**Cd2SiGeP4 (I-4): reaching a target lattice parameter a by varying the share of P replaced by As**

The question here is at which share of P replaced by As the lattice parameter a of Cd2SiGeP4 (I-4) comes to 5.8486 Å, to within 0.0100 Å. Calculations with PBEsol in the unnamed plane-wave code are used to find it. Keep in mind that runs are possible at 0, 25, 50, 75 and 100 % and at no other settings.

A first run at 50 % gives a value of 5.7875 Å.

This is too low, and a single run does not tell us which way to go, so we make a second run at 25 %. It gives 5.7359 Å.

A linear estimate from the last two runs points to about 80 %. The nearest setting we can use is 75 %, and it gives 5.8498 Å.

This value is close enough to the target, so the search is finished.